A crystal is sought among 12 crystals of space group P3m1 whose elastic constant C11 lies within 10 GPa of 198 GPa. The candidates are calculated in turn with MACE-MPA-0, run in MACE 0.3.16. The mean nearest-neighbour distance of each candidate is known from earlier calculations and is listed below.

| candidate | mean nearest-neighbour distance (Å) |
|---|---|
| SnPb2SeS2 | 2.984 |
| In6AsP2N3 | 2.313 |
| SrMgCuP2 | 2.629 |
| Ca8MgCdSe10 | 2.852 |
| HfMoN | 2.170 |
| MgCd3Te4 | 2.859 |
| LaAl3O6 | 1.924 |
| MgZnHgO3 | 2.035 |
| YZr2Ti | 3.076 |
| Zn5HgTeS5 | 2.408 |
| Li3Ag3AsP | 2.617 |
| ZrHfCrN3 | 2.170 |

For crystals of space group P3m1, earlier results suggest that a larger mean nearest-neighbour distance usually comes with a lower elastic constant C11, so the choice follows that trend.

1. First, YZr2Ti is calculated, with an elastic constant C11 of 105 GPa.
2. The value is too low. Moving to a smaller mean nearest-neighbour distance, we calculate Ca8MgCdSe10, whose mean nearest-neighbour distance is 2.852 Å, and obtain 55 GPa.
3. The result for Ca8MgCdSe10 does not follow the rule of thumb, since it is further from the target. The mean nearest-neighbour distance is only part of the picture, and the search goes on. A candidate with a smaller mean nearest-neighbour distance should bring the value up. The next one is In6AsP2N3, whose mean nearest-neighbour distance is 2.313 Å, and it gives 117 GPa.
4. This is too low, so a crystal with a smaller mean nearest-neighbour distance is taken next: MgZnHgO3, with 2.035 Å. It gives 141 GPa.
5. Since the value falls short of the target, we turn to a crystal with a smaller mean nearest-neighbour distance, LaAl3O6 (1.924 Å). Its result is 193 GPa.

The search ends here after five runs: this crystal meets the target.